We want the biaxial strain in the (001) plane at which SrCl2 (fluorite) has a lattice thermal conductivity at 300 K of 4.35 W/(m K), give or take 0.08 W/(m K). I used PBEsol in VASP to find it. The settings available to me are -4.5, -3, -1.5 and 0 %, and nothing in between.

The first run, at −1.5 %, gives 3.34 W/(m K). This is too low. I needed a second point to see the direction. At −3 % I get 3.86 W/(m K).

Drawing a straight line through the last two points puts the target near −4.4 %. The nearest setting I can use is −4.5 %. It gives 4.30 W/(m K). That is close enough to the target of 4.35 W/(m K), and I stopped there.